This page records a search among 13 crystals that contain tin for an effective electron mass of 0.20 mₑ, within 0.03 mₑ. Each candidate is calculated in turn with PBE+U in SIESTA 5.4.2. The crystal structures had been relaxed with PBE before these calculations. From earlier calculations, the following values of minimum direct gap are available for the candidates:

| candidate | structure | minimum direct gap (eV) |
|---|---|---|
| Zn2GeSnO6 | R3 | 1.8 |
| SnO2 | P4_2/nmc | 0.7 |
| GeSnO3 | Amm2 | 1.9 |
| MgGeSn2O6 | R3 | 2.1 |
| SrSn2PbO6 | P4/mmm | 1.6 |
| HfSnPb2O6 | Pmm2 | 2.0 |
| Ca2TiSnO6 | Pmm2 | 3.1 |
| Ti2SnPb3O9 | P4mm | 2.3 |
| SrTi2SnO6 | P4mm | 2.8 |
| ZrSnPb2O6 | Pmm2 | 2.0 |
| GeSnO4 | Pmn2_1 | 0.4 |
| BaCaSn2O6 | P4/mmm | 1.3 |
| HfGeSn2O8 | Imm2 | 1.3 |

Earlier results for crystals that contain tin show that those with a larger minimum direct gap mostly have a larger effective electron mass. This was used to guide the choice of candidates. GeSnO3 is calculated first, and its effective electron mass comes out as 0.36 mₑ. The result is above the target. SrSn2PbO6, whose minimum direct gap is smaller (1.6 eV), is calculated next, and 0.19 mₑ is obtained. With this, the sought crystal is found, and no further candidates were calculated.